### A crystal with a set band gap among crystals that contain selenium

The aim is to find, among 11 crystals that contain selenium, one with a band gap of 0.875 eV, within 0.200 eV. Candidates are calculated one by one with PBEsol+D3(BJ) in GPAW 26.7.0. All calculations use structures previously relaxed with r2SCAN+D3(BJ). The table lists the known mean atomic mass of each candidate.

\begin{tabular}{lrr}
\hline
candidate & structure & mean atomic mass (u) \\
\hline
BiSbSe3 & Cm & 113.53 \\
SnTeSe & P3m1 & 108.43 \\
GaAuSeS & Cm & 94.43 \\
Al2TeSe & P-6m2 & 65.13 \\
BeSe & P-3m1 & 43.99 \\
BeSe & zinc blende & 43.99 \\
H2SeO3 & P1 & 21.50 \\
GaSbTeSe2 & P3m1 & 95.41 \\
Ge4Se7S & Pm & 72.95 \\
GaSe & P6\_3mc & 74.35 \\
Bi2Se3 & R-3m & 130.97 \\
\hline
\end{tabular}

Within crystals that contain selenium, earlier results indicate that the band gap is mostly smaller where the mean atomic mass is higher. This guides which candidate comes next.

1. For Ge4Se7S, the first candidate, the band gap comes out as 0.000 eV.
2. This is too low, so the next candidate has a lower mean atomic mass: Al2TeSe, at 65.13 u. It gives 0.870 eV.

That matches the target of 0.875 eV, so this is the crystal sought. The search ends after two runs.